**Finding the biaxial strain in the (110) plane that gives CaF2 (fluorite) a chosen volume per atom**

Our task is to find the biaxial strain in the (110) plane for which the volume per atom of CaF2 (fluorite) comes to 13.7 Å³, allowing a deviation of 0.1 Å³. The calculations are done with MACE-MPA-0 in MACE. Keep in mind that the search is limited to the settings -3, -1.5, 0, +1.5 and +3 %, because runs can only be carried out at these.

We begin at 0 % and obtain 14.1 Å³.

The result so far is too high. Since stretching a crystal usually gives it more volume, the next setting should lie on the side that corrects this, so we ran −1.5 %, which gave 13.9 Å³.

A straight line through the last two runs reaches the target at about −3.0 %. The nearest available setting is −3 %, which gives 13.6 Å³.

This meets the target within the tolerance, and the search stops here. All together, three runs were made.